# Screening crystals of three elements by formation energy

Using r2SCAN in VASP, candidates among 9 crystals of three elements are calculated one by one until one has a formation energy within 0.08 eV/atom of −2.84 eV/atom. For each candidate, earlier calculations provide the mean nearest-neighbour distance:

```
candidate        mean nearest-neighbour distance (Å)
LaAlSe3 (R-3c)                                2.6270
LaAlO3 (R-3c)                                 2.0253
ScTi2N3 (Immm)                                2.1360
ZnCd3Se4 (P2_1)                               2.5534
Ni3Si2Ge (Pm)                                 2.3270
Ba2NF (R-3m)                                  2.7970
NaCuBr2 (R-3m)                                2.7663
CsAsCl4 (Cmmm)                                2.6335
KAgI2 (P-3m1)                                 3.2046
```

To choose the next candidate, use the trend seen earlier for crystals of three elements: those with a larger mean nearest-neighbour distance mostly have a higher formation energy.

The search begins with ZnCd3Se4, which gives −0.77 eV/atom. The result lies above the target, so ScTi2N3, whose mean nearest-neighbour distance is smaller at 2.1360 Å, is tried. It gives −2.04 eV/atom. To bring the value down, LaAlO3 is taken next, since its mean nearest-neighbour distance is smaller (2.0253 Å). The result is −3.69 eV/atom. Result: no crystal found. From the results so far and the rule that guided the search, the wanted crystal should have a mean nearest-neighbour distance between 2.0253 Å and 2.1360 Å, yet none of the untried candidates falls in that range. The closest result was that of ScTi2N3, with −2.04 eV/atom.